At which biaxial strain in the (001) plane does the strain normal to the plane of Mg3TeC (Pm-3m) reach −0.857 %, within 0.200 %? This is answered here by calculations with r2SCAN in VASP. For reference, the available settings are -2.4, -1.2, +1.2 and +2.4 %, and no others.

We begin at −2.4 %, which gives 1.690 %. It is known that a crystal that is stretched in a plane usually gets thinner across it. With the current value too high, the next setting to try is −1.2 %, which yields 0.809 %.

The last two points define a straight line that meets the target at about +1.1 %. At +1.2 %, the closest available setting, the value is −0.738 %. The value is now close enough to −0.857 %, and the search ends after three runs.

Each run mentioned above is listed here, from first to last.

\begin{tabular}{lr}
\hline
strain (\%) & normal strain (\%) \\
\hline
-2.4 & 1.690 \\
-1.2 & 0.809 \\
1.2 & -0.738 \\
\hline
\end{tabular}